PET-MAD-S 1.6 calculations in UPET are used to find the pressure that gives Na2Au2TeSe (P4mm) a maximum zone-centre phonon frequency without LO shift of 177.8 cm⁻¹. A result within 0.8 cm⁻¹ counts as a match. No setting other than 0, 0.5, 1 and 1.5 GPa is open for a run.

Starting at 0 GPa gives a value of 162.5 cm⁻¹. An extreme setting was tried first. The value it gave was too low. Only one direction is left open. With 1 GPa, the value is 173.1 cm⁻¹.

By a straight line through the last two results, the target lies at about 1.44 GPa. 1.5 GPa is the nearest setting that can be used. It gives 178.2 cm⁻¹. This lies close enough to the target of 177.8 cm⁻¹. The search stops after three runs.